At which pressure does the lattice parameter c of Si7Sn9 (P3m1) reach 27.55 Å, within 0.04 Å? Calculations with PBEsol in Quantum ESPRESSO 7.5 answer this. No settings other than 0, 2, 4 and 6 GPa are available for runs.

Starting at 0 GPa gives 28.28 Å. The current value is too high. It is known that pressure usually shortens the lattice parameters. The next setting is therefore 2 GPa, giving 28.02 Å. Taking the last two runs as a straight line, the target falls at about 5.6 GPa. The closest setting available, 6 GPa, yields 27.58 Å. This is within the tolerance. The search is complete after three runs.